## Screening crystals that contain palladium by density

Which of 11 crystals that contain palladium has a density of 5.6 g/cm³, within 0.2 g/cm³? Density is calculated one candidate at a time with PBE in the unnamed code. Mean atomic mass is known for all candidates and listed here:

```
candidate,structure,mean atomic mass (u)
CaCoPdP2,I-4m2,53
Pd2SiGe,Pmm2,78
Al2GaPd2Pt,Cmmm,89
In2CoAu6Pd,P3m1,158
CoNi2Pd,C2/m,71
Fe3CoAuPd,Amm2,88
Co2Au4Pd3Sb3,P3m1,133
FeCoPd2,P4/mmm,82
Ni4PdSi10,Immm,41
Hf2Pd,antifluorite,154
LaPdBiSb,P4/nmm,144
```

Earlier results for crystals that contain palladium show that those with a higher mean atomic mass mostly have a higher density. This guides the choice.

1. Run 1 is Ni4PdSi10, with density at 4.9 g/cm³.
2. The result is too low, so CoNi2Pd follows, its mean atomic mass higher at 71 u. Result 9.6 g/cm³.
3. By a straight line through the last two points, the target lies near 45 u in mean atomic mass. CaCoPdP2 (53 u) is nearest and gives 5.7 g/cm³.

This crystal meets the target of 5.6 g/cm³ within tolerance. Search ends.